## Finding the biaxial strain in the (110) plane that gives Ru2SnPb3O9 (P4/mmm) the wanted density

The question for Ru2SnPb3O9 (P4/mmm) is which biaxial strain in the (110) plane puts its density at 9.037 g/cm³, allowing 0.006 g/cm³ either way. We find out with SevenNet-0 calculations in SevenNet 0.13.0. Calculations were possible only at 0, +0.5, +1 and +1.5 %.

Our first run is at 0 %, and it comes out at 9.072 g/cm³. The value so far is too high. Since stretching a crystal usually lowers its density, the next setting should lie on the side that corrects this, so we try +1 %, which gives 8.991 g/cm³. A straight line through the last two runs reaches the target at about +0.43 %. The nearest available setting is +0.5 %, which gives 9.033 g/cm³. That is close enough to the target of 9.037 g/cm³, and the search stops after three runs.

To keep track of them, the runs are listed here in the same order in which they were done.

| strain (%) | density (g/cm³) |
|---|---|
| 0 | 9.072 |
| 1 | 8.991 |
| 0.5 | 9.033 |